## Which of the crystals that contain sodium has the wanted density of states near the Fermi level

The search covers 16 crystals that contain sodium for a density of states near the Fermi level of 0.50 states/eV per atom, within 0.02 states/eV per atom. Each candidate is run separately with LDA in CP2K 2026.2. Already known for all candidates is the mean atomic mass:

```
candidate           structure  mean atomic mass (u)
Na2Mn2CS                 P4mm                    33
NaNiO2                   C2/m                    28
NaYNi4Si2               P-6m2                    50
Na6GeSe                 P-6m2                    36
NaTiSeS                  Pmm2                    45
NaYBi6                 P4/mmm                   171
NaLaNi4Si2              P-6m2                    57
NaTiSe2                  R-3m                    57
NaMoO3                   R-3c                    33
NaSn3              Cu3Au type                    95
Na6SiSe                 P-6m2                    31
NaAlSi                 P4/nmm                    26
NaMoS3       cubic perovskite                    43
NaInI4                   P3m1                   108
Na3SbAs2Cl2              Fmm2                    51
Na6SeC                  P-6m2                    29
```

Among crystals that contain sodium, those whose mean atomic mass is higher have mostly shown a higher density of states near the Fermi level in earlier results. The search uses this as a guide.

Na6GeSe comes first. Its density of states near the Fermi level is 0.27 states/eV per atom. To go up, the next choice is NaSn3, whose mean atomic mass of 95 u is higher. It gives 0.41 states/eV per atom. Since the result falls short of the target, the next candidate is chosen with a higher mean atomic mass. This is NaInI4, with a mean atomic mass of 108 u, and its calculation yields 0.51 states/eV per atom. The result meets the target of 0.50 states/eV per atom, which ends the search with this crystal.